Among 14 crystals that contain oxygen, we seek one with a density of 10.5 g/cm³ (within 0.2 g/cm³). Candidates are calculated singly, with LDA in VASP, until one meets this.

The mean atomic mass of each candidate is known already. The values are these:

| candidate | structure | mean atomic mass (u) |
|---|---|---|
| LiInO2 | P6_3/mmc | 38 |
| ZrHf2SiO8 | Pmm2 | 50 |
| Mn2NiAuO4 | Pmmm | 54 |
| SrTiSnPbO6 | I-4 | 56 |
| TiIr3O8 | C2/m | 63 |
| ZrSi2O6 | C222 | 27 |
| CaLiHfNbO6 | F-43m | 41 |
| CaHfAl2O6 | R32 | 37 |
| PbO2 | Pa-3 | 80 |
| SrZrO3 | cubic perovskite | 45 |
| TiAl2BiO6 | P4/mmm | 41 |
| NaInW2O8 | P2/c | 53 |
| La2RuBiO6 | Fm-3m | 68 |
| La2ScAlO6 | R-3 | 45 |

Among crystals that contain oxygen, a higher mean atomic mass has mostly gone together with a higher density in earlier results, and this is used to choose among the candidates.

The search begins with LiInO2, for which the calculation gives 4.9 g/cm³.

The result is below the target. We therefore move to a higher mean atomic mass and take PbO2 (80 u), which gives 10.5 g/cm³.

That matches the target, 10.5 g/cm³, and the search ends here.